**Tuning the volume per atom of WSeS (P6_3mc) through the biaxial strain in the (0001) plane**

To find the biaxial strain in the (0001) plane that gives WSeS (P6_3mc) a volume per atom of 18.90 Å³ (within 0.05 Å³), I ran VASP with rev-vdW-DF2 at several settings. The calculations can only be done at -1, 0, +1 and +2 %, so those are the values to pick from.

The starting point was 0 %, which gave 19.21 Å³. We are too high at this point. It is known that stretching a crystal usually gives it more volume. That points to −1 %, which gives 18.91 Å³. This lies within the tolerance of the target. The search took two runs.